**Setting the strain normal to the plane of Al2In2SeS3 (Pm) through the choice of biaxial strain in the (010) plane**

At which biaxial strain in the (010) plane does the strain normal to the plane of Al2In2SeS3 (Pm) come to 0.561 %, within 0.080 %? This is determined with PBEsol in VASP. Calculations are available only at -1.5, -0.75, +0.75 and +1.5 %.

The calculation at +0.75 % comes first and gives -0.294 %.
The value so far is too low. Since a crystal that is stretched in a plane usually gets thinner across it, the next setting is -0.75 %, which gives 0.338 %.
A linear estimate from the last two runs puts the target at about -1.28 %. The nearest setting available is -1.5 %, which gives 0.720 %.
Between the neighbouring settings -1.5 % and -0.75 % the result passes the target of 0.561 %, yet neither run is within tolerance. The nearest result is 0.720 %, from -1.5 %. Interpolating linearly gives about -1.19 % for the target.

The runs described above are summarized in the following table, in order of execution.

| strain (%) | normal strain (%) |
|---|---|
| 0.75 | -0.294 |
| -0.75 | 0.338 |
| -1.5 | 0.720 |